At which biaxial strain in the (001) plane does the density of SrPt2As2 (P4/nmm) come to 10.516 g/cm³, within 0.020 g/cm³? We settle this by calculations with PBEsol in VASP 6.6.1. Calculations are available only at the following settings: -3, -1.5, 0, +1.5 and +3 %.

We begin at −3 % and obtain 10.885 g/cm³.

With the result too high, we can rely on a simple physical fact: stretching a crystal usually lowers its density. The setting that this suggests next is 0 %, and it gives 10.640 g/cm³.

Following a straight line through the previous two results leads to about +1.5 %, so the next run is at +1.5 %. It gives 10.515 g/cm³.

With that, the target is met within the tolerance, and the search ends.